Goal: a Debye temperature of 452.52 K (tolerance 20.00 K) among 12 crystals that contain oxygen. Method: PBE+D3(BJ) in SIESTA, one candidate per run. From earlier calculations I already have the volume per atom for every candidate, as shown in the following table.

| candidate | structure | volume per atom (Å³) |
|---|---|---|
| Cd4S3O | P-43m | 22.8 |
| Zn3CdO4 | P-43m | 12.9 |
| Mg3CdO4 | Pm-3m | 10.8 |
| MgGeO2 | P2_1/m | 13.7 |
| MgCdO2 | P4/mmm | 11.8 |
| CaZn3O4 | P-43m | 13.2 |
| Ba2LaSbO6 | C2/m | 16.5 |
| MgZn6O7 | Imm2 | 12.1 |
| Sr2InSbO6 | P4/mmm | 14.2 |
| MgZn3Cd2O6 | C2 | 13.5 |
| MgO | rock salt | 9.5 |
| AlGaIn2O6 | P-6m2 | 11.5 |

For crystals that contain oxygen, earlier results show that a larger volume per atom mostly goes with a lower Debye temperature, and I choose the next candidate on that basis. My first calculation was for Zn3CdO4. It gave 322.73 K. The result is below the target. Next came Mg3CdO4, with a smaller volume per atom of 10.8 Å³, which gave 664.31 K. From a straight line through the last two results, the target lies at a volume per atom of about 12.1 Å³. The run for MgZn6O7, the nearest remaining candidate at 12.1 Å³, gave 395.94 K. Linear estimate: volume per atom of about 11.8 Å³. Nearest remaining candidate: MgCdO2, 11.8 Å³. Result: 505.35 K. The search closes without a match. Judging by the guiding rule and what I have computed so far, the volume per atom of the wanted crystal should be between 11.8 Å³ and 12.1 Å³. Among the candidates I have not yet tried, none lies in this window. The nearest value I obtained was MgCdO2's, at 505.35 K.